**Which of the films that contain strontium has the wanted minimum direct gap**

The task was to find a crystal with a minimum direct gap of 2.265 eV, within 0.200 eV, among 12 films that contain strontium. Calculations used PBE in GPAW, one crystal after another. Earlier work had computed the mean nearest-neighbour distance for all candidates. The values follow.

```
candidate        crystal structure                     film  mean nearest-neighbour distance (Å)
SrO(001)                 rock salt                    7.8 Å                               2.5446
Sr2ZrHfO6(001)              P2_1/c                    8.8 Å                               2.1216
SrMoGeO6(11-20)               P312                   10.3 Å                               1.8769
SrS(110)                 rock salt                   10.7 Å                               2.9453
BaSrTe2(001)                     –  13 Å, Ba at the surface                               3.3523
BaSrF4(100)                 Pmn2_1                    4.0 Å                               2.4375
SrMgF4(010)                 Cmc2_1                   22.1 Å                               2.0718
Sr2ClF3(11-20)                 R3m                    8.3 Å                               2.4577
BaSrO2(110)                 P4/mmm                    5.4 Å                               2.4772
SrCuP(11-20)              P6_3/mmc                    8.3 Å                               2.5233
SrTe(110)                rock salt                    9.5 Å                               3.2458
SrZn2As2(11-20)              P-3m1                    4.3 Å                               2.5979
```

For films that contain strontium, earlier data linked mean nearest-neighbour distance and minimum direct gap. A larger mean nearest-neighbour distance mostly came with a smaller minimum direct gap. That guided which candidate we tried.

SrS(110) was calculated first. The minimum direct gap was 1.960 eV. That was too low. So a crystal with a smaller mean nearest-neighbour distance came next: SrZn2As2(11-20), with 2.5979 Å. It gave 1.327 eV. The value for SrZn2As2(11-20) went the wrong way. Mean nearest-neighbour distance did not explain everything. We kept searching. Since the value is below the target, I choose BaSrF4(100), whose mean nearest-neighbour distance is smaller at 2.4375 Å. Its result is 6.402 eV. A straight line through the last two results put the target at a mean nearest-neighbour distance of about 2.5683 Å. Of the crystals left, SrO(001) came nearest, with 2.5446 Å. It gave 2.337 eV. The crystal matched the target. We stopped here.